The pressure at which Ca3Au8 (Im-3m) has a mean nearest-neighbour distance of 2.8664 Å (tolerance 0.0020 Å) is determined from a series of MACE-MPA-0 calculations with MACE 0.3.16. Calculations are available only at 0, 1.5, 3, 4.5 and 6 GPa.

Run 1: 0 GPa, result 2.8794 Å.
The result is too high. The next setting, 1.5 GPa, was taken on the side indicated by the fact that pressure usually brings the atoms closer together. It gave 2.8678 Å.
This meets the target within the tolerance. No further runs were made.